## Target mean nearest-neighbour distance: a search over crystals of two elements

We search 15 crystals of two elements for a mean nearest-neighbour distance of 1.970 Å, within 0.040 Å. Each candidate is calculated in turn with SevenNet-0+D3(BJ) in SevenNet 0.13.0.

The candidates and their known mean atomic mass are listed here.

| candidate | structure | mean atomic mass (u) |
|---|---|---|
| SnCl4 | P2/c | 52.1 |
| TiCl4 | P2/c | 37.9 |
| RbF | rock salt | 52.2 |
| Bi2O3 | Pccn | 93.2 |
| SbBr3 | C2/m | 90.4 |
| V2O5 | Pmmn | 26.0 |
| Sb2Te3 | R-3m | 125.3 |
| AsI3 | R-3 | 113.9 |
| InS | P6_3/mmc | 73.4 |
| Ga2O3 | Cmcm | 37.5 |
| SiO2 | Pbcn | 20.0 |
| InSe | R3m | 96.9 |
| GaP | wurtzite | 50.3 |
| CdCl2 | CdI2 type | 61.1 |
| Ta2O5 | Cmmm | 63.1 |

In earlier results for crystals of two elements, mean atomic mass and mean nearest-neighbour distance mostly rise together. We pick candidates with this in mind.

The first candidate is InS. Its mean nearest-neighbour distance comes out at 2.531 Å.

Too high. Next is V2O5, whose mean atomic mass is lower at 26.0 u. The result is 1.720 Å.

Linear estimate: a mean atomic mass of about 40.6 u. Nearest candidate left: TiCl4, with 37.9 u. Result: 2.261 Å.

A straight line through the last two results puts the target at a mean atomic mass of about 31.5 u. Of those left, Ga2O3 is nearest, with 37.5 u. It gives 1.965 Å.

This meets the target. Ga2O3 gives 1.965 Å. The search took four runs.